For Al4Cu (Ccce), the pressure is varied until the change in volume per atom comes within 0.300 % of -5.322 %, with each setting calculated in the unnamed plane-wave code at the PBEsol level. Runs are possible at the following settings only: 2.5, 5, 7.5 and 10 GPa.

A first calculation at 7.5 GPa yields -7.468 %.

Because a single run gives no indication of how the setting should be changed to raise the value, a second run is performed at 5 GPa. The result is -5.314 %.

The target is thereby met within the tolerance, so no further runs are made.